The aim was to find the strain along [0001] under uniaxial stress at which the uniaxial stress of AlGaAsN (P3m1) reached 0.81 GPa, within 0.20 GPa. Calculations with PET-OMat-S in UPET 0.3.1 were used. Runs were possible only at -1.5, -0.75, +0.75 and +1.5 %.

A first calculation at +1.5 % returned 1.84 GPa.

The last value came out too high. As more stretching needs more tensile stress, the appropriate side was clear, and +0.75 % produced 0.86 GPa.

As this lay within the tolerance, the search stopped here, having used two runs.